Screening of crystals of space group P4/mmm for density of states near the Fermi level

Which of 10 crystals of space group P4/mmm has a density of states near the Fermi level of 0.462 states/eV per atom, within 0.030 states/eV per atom? The density of states near the Fermi level is calculated for one candidate at a time with LDA in PySCF 2.15.1. Before these calculations, the structures were relaxed with r2SCAN.

The candidates, with their known mean atomic mass:

| candidate | mean atomic mass (u) |
|---|---|
| Li5HfAs2N | 41.9 |
| Li5TiAs2N | 27.4 |
| Ru2WMo | 120.5 |
| BaSbPO2 | 64.4 |
| Y2GaInAs4 | 82.8 |
| Li5MoAs2N | 32.7 |
| Li5ZrAs2N | 32.2 |
| Sr2TiRuO6 | 42.0 |
| NbAlRu2 | 80.5 |
| Pt2WMo | 167.5 |

Among crystals of space group P4/mmm, a higher mean atomic mass has mostly gone with a higher density of states near the Fermi level in earlier results. The choice of candidates follows this rule. The first calculation, of Pt2WMo, yields 0.813 states/eV per atom. The value is too high. Ru2WMo is calculated next, because its mean atomic mass of 120.5 u is lower. The result is 0.998 states/eV per atom. Against the rule of thumb, Ru2WMo lies further from the target, a sign that mean atomic mass is not all that counts. To lower the result, Li5HfAs2N, with a lower mean atomic mass of 41.9 u, is calculated next: 0.096 states/eV per atom. From the last two results, a linear estimate gives a mean atomic mass of about 73.8 u. The closest candidate left is NbAlRu2 (80.5 u), which gives 0.320 states/eV per atom. Too low, so the search turns to a higher mean atomic mass, choosing Y2GaInAs4 (82.8 u), which gives 0.457 states/eV per atom. The search ends here, as this crystal fulfils the requirement.